Using HSE06 in VASP, we calculate the electron affinity of 11 films that contain magnesium one by one until a value of 3.7 eV, within 0.1 eV, is found. The geometries entering these calculations had been relaxed with r2SCAN. For each candidate, the band gap from earlier calculations is given below.

| candidate | crystal structure | film | band gap (eV) |
|---|---|---|---|
| Mg2C(110) | antifluorite | 15.3 Å | 1.3 |
| MgSc2GeO6(010) | P2_1/c | 8.0 Å | 4.5 |
| Mg2TeSe(11-20) | – | 8 Å, Te at the surface | 3.6 |
| MgZnO2(11-20) | R3m | 9.7 Å | 3.5 |
| MgZnCd3Te5(11-20) | R3m | 4.5 Å | 3.0 |
| MgScGa(110) | half-Heusler | 9.0 Å | 0.4 |
| Mg2Zn2CdTe5(010) | Imm2 | 8.9 Å | 2.7 |
| MgO(11-20) | wurtzite | 13.2 Å | 4.7 |
| Mg5ZnO6(010) | Cmmm | 19.0 Å | 4.0 |
| Mg2Si(110) | antifluorite | 4.5 Å | 1.1 |
| MgPb3S4(10-10) | R-3m | 5.8 Å | 0.9 |

The choice of candidates follows a trend from earlier results for films that contain magnesium: a larger band gap mostly comes with a smaller electron affinity. We start with Mg5ZnO6(010), which gives 1.5 eV. This is below the target, so a crystal with a smaller band gap is next: MgScGa(110), with 0.4 eV. It gives 3.7 eV. With a result matching 3.7 eV, this crystal is the one sought, identified after two runs.